## Searching among crystals of two elements for a chosen maximum zone-centre phonon frequency without LO shift

We seek a crystal with a maximum zone-centre phonon frequency without LO shift of 521 cm⁻¹, within 20 cm⁻¹, among 12 crystals of two elements. Each candidate is calculated in turn with PBE+D3, using CP2K 2026.2. Previous calculations have determined the bulk modulus of all candidates. The table gives these results.

| candidate | bulk modulus (GPa) |
|---|---|
| CdTe (zinc blende) | 39.9 |
| BAs (zinc blende) | 130.9 |
| BaSb2 (P6/mmm) | 33.0 |
| Ag2S (Pn-3m) | 52.2 |
| CdS (zinc blende) | 59.9 |
| Ba2O3 (I4_1md) | 57.1 |
| InN (wurtzite) | 125.4 |
| GaSb (zinc blende) | 48.0 |
| Ge9Sn (Imm2) | 53.9 |
| Bi2Se3 (R-3m) | 32.4 |
| CdSe (zinc blende) | 50.3 |
| HgTe (wurtzite) | 39.0 |

Earlier results for crystals of two elements show that a higher bulk modulus mostly goes with a higher maximum zone-centre phonon frequency without LO shift. This trend guides the choice of candidates.

First, HgTe is examined. Its maximum zone-centre phonon frequency without LO shift is 136 cm⁻¹.

This result is too low. A crystal with a higher bulk modulus is taken next. This is InN, with a bulk modulus of 125.4 GPa, and it gives 552 cm⁻¹.

This result is too high. A crystal with a lower bulk modulus is taken next. This is CdS, with a bulk modulus of 59.9 GPa, and it gives 233 cm⁻¹.

The search ends without a match. The results so far and the rule that guided the search put the bulk modulus of the wanted crystal between 59.9 GPa and 125.4 GPa. None of the untried candidates falls in that range. The closest result was that of InN, at 552 cm⁻¹.